Calculations with r2SCAN in the unnamed code are used to search 14 crystals of space group R-3m that contain oxygen for one whose electronic permittivity comes to 4.17, allowing a deviation of 0.05, with one candidate calculated at a time. Earlier calculations have already provided the minimum direct gap for every candidate, and these values are collected below.

```
candidate  minimum direct gap (eV)
Cs2Ge2O3                     1.450
YAgO2                        3.527
Ba2CuO2F                     2.548
Sr3Ta2O8                     4.894
Ba3As2O8                     5.381
Sr3V2O8                      4.253
NaYO2                        5.164
Ca2AuBrO2                    3.253
LaCuO2                       2.752
BaSrO2                       3.030
AlCuO2                       2.861
Cs2O                         1.872
YCuO2                        2.951
NaAlO2                       5.914
```

Previous results for crystals of space group R-3m that contain oxygen suggest an opposing trend: where the minimum direct gap is larger, the electronic permittivity is mostly lower, and the search draws on this.

The search opens with Ba2CuO2F, for which the electronic permittivity comes to 3.49.

With the value too low, the next choice is Cs2Ge2O3, which has a smaller minimum direct gap of 1.450 eV and gives 4.14.

This crystal is therefore the one that was sought, and the search ends here.